Controlling the minimum direct gap of InP (zinc blende) with the biaxial strain in the (001) plane

The question is at which biaxial strain in the (001) plane the minimum direct gap of InP (zinc blende) reaches 0.461 eV, within 0.004 eV. I answered it with PBE calculations in VASP. Calculations can only be done at -1, -0.5, 0, +0.5 and +1 %.

The first run, at -0.5 %, gives 0.451 eV. That is too low, and one run does not show which way to go, so the second run is at -1 %. It gives 0.460 eV. This is close enough to 0.461 eV, and the search ends after two runs.